# Searching among crystals of space group P6_3/mmc for a given maximum zone-centre phonon frequency without LO shift

Calculations with PBE, carried out in SIESTA for one candidate after another, are used to find which of 8 crystals of space group P6_3/mmc has a maximum zone-centre phonon frequency without LO shift of 485.1 cm⁻¹ within 10.0 cm⁻¹. As a starting point, the volume per atom of each candidate is taken from earlier calculations and shown in the table.

| candidate | volume per atom (Å³) |
|---|---|
| CuScO2 | 13.042 |
| KNbSe2 | 23.385 |
| ScN | 13.580 |
| Na3P | 23.862 |
| CsCuI3 | 38.329 |
| Na3Sb | 29.873 |
| WMoN2 | 10.225 |
| Na3As | 25.683 |

Among crystals of space group P6_3/mmc, a larger volume per atom has mostly gone together with a lower maximum zone-centre phonon frequency without LO shift in earlier results, and the search makes use of this. The search starts with Na3P. Its maximum zone-centre phonon frequency without LO shift is 236.8 cm⁻¹. This is too low, so a crystal with a smaller volume per atom comes next: CuScO2, with 13.042 Å³. It gives 715.8 cm⁻¹. Since the value exceeds the target, the search moves to KNbSe2, whose volume per atom of 23.385 Å³ is larger. Its result is 298.3 cm⁻¹. Below the target as it is, this result calls for a crystal with a smaller volume per atom. The choice falls on ScN, with 13.580 Å³, which gives 499.8 cm⁻¹. No further candidate remains whose volume per atom lies between 13.580 Å³ and 23.385 Å³, the range in which the results so far and the rule of the search locate a crystal with 485.1 cm⁻¹. The best approach to it was made by ScN, at 499.8 cm⁻¹, and the search is concluded.